This report tracks a search for the strain along [010] under uniaxial stress that brings the band gap of Al2Ga3InN6 (Cm) to 1.800 eV within 0.005 eV, using PBEsol in VASP 6.6.1. Runs are possible only at -1, 0, +1 and +2 %.

The first run, at +1 %, gives 1.771 eV. The value is too low, but a single run cannot tell which way to move. At -1 % we get 1.696 eV. By a straight line through the last two points, the target lies near +1.8 %. At +2 %, the closest available, the result is 1.800 eV. This is close enough to the target, and the search ends after three runs.